This brief seeks the pressure that brings the Young's modulus of W (bcc) to 418 GPa within 2 GPa, using PBEsol in Quantum ESPRESSO. No settings other than 0, 2, 4 and 8 GPa are available for calculation.

Starting at 0 GPa gives 410 GPa. The first run used a setting at one end of the available range, and its value was too low. Only settings on one side therefore remain, and the next is 4 GPa, which gives 426 GPa. By a linear estimate the target lies at about 2.0 GPa. The nearest setting is 2 GPa, and it returns 418 GPa. That is close enough to 418 GPa, and the search finishes here.

Each run mentioned above appears in the following table, earliest first.

| pressure (GPa) | Young's modulus (GPa) |
|---|---|
| 0 | 410 |
| 4 | 426 |
| 2 | 418 |